# Matching a target minimum direct gap in MgZnO2 (R-3m) by varying the strain along [0001] under uniaxial stress

For MgZnO2 (R-3m), the aim is a minimum direct gap of 3.25 eV within 0.01 eV. The strain along [0001] under uniaxial stress is varied, and each setting is calculated with PBEsol+D3(BJ) in SIESTA. The calculations are restricted to the following settings: -3, -2, -1 and 0 %.

At -1 %, the starting point, the result is 3.20 eV. The first value is too low. A run at -2 % is needed to establish the direction, and it gives 3.25 eV. This is within the tolerance, and the search ends with two runs in total.